Goal: find, among 9 crystals of space group I4mm, a crystal whose effective hole mass is 0.316 mₑ within 0.030 mₑ. Calculations use PBE in SIESTA, one candidate at a time.

The table below collects the band gap of each candidate, known from previous calculations.

| candidate | band gap (eV) |
|---|---|
| SrCaTiO4 | 1.889 |
| Sr2CaHf2O7 | 3.548 |
| Cs2AlInBrCl5 | 2.594 |
| SrScGaO4 | 3.108 |
| SrLuGaO4 | 3.430 |
| LuMgAlO4 | 1.236 |
| SrLaInO4 | 2.875 |
| ScAlGaN3 | 0.820 |
| BaLaScO4 | 3.026 |

For crystals of space group I4mm, past results show a larger band gap usually together with a larger effective hole mass. Candidates are picked accordingly.

Starting with BaLaScO4, the result is 1.504 mₑ.

With the value too high, ScAlGaN3 comes next for its smaller band gap of 0.820 eV, and it gives 0.325 mₑ.

Close enough to 0.316 mₑ. This crystal is the one, found after two runs.